Target: a maximum zone-centre phonon frequency without LO shift of 748 cm⁻¹, within 7 cm⁻¹. Candidates: 12 crystals of space group R3 that contain oxygen. Method: SevenNet-l3i5+D3(BJ) in SevenNet 0.13.0, one candidate per run. Earlier calculations provide the following values of volume per atom.

```
candidate  volume per atom (Å³)
La5AlO9                  15.672
HfZn2GeO6                10.671
MgCdSn2O6                12.311
HfZn2PbO6                12.080
KLiTa2O6                 12.385
HfZn2SiO6                10.080
Sc3SbO6                  12.448
Y2ScInO6                 13.373
MgZn5O6                  12.112
HfTiZn2O6                10.967
HfZn2SnO6                11.604
TiZn2SnO6                10.945
```

In earlier results for crystals of space group R3 that contain oxygen, a lower maximum zone-centre phonon frequency without LO shift mostly comes with a larger volume per atom. Candidates are chosen with this in mind. We start with Y2ScInO6. It gives 602 cm⁻¹. Since the value is too low, we try HfTiZn2O6. Its volume per atom of 10.967 Å³ is smaller. The result is 748 cm⁻¹. This crystal matches the target of 748 cm⁻¹. No further candidates are needed.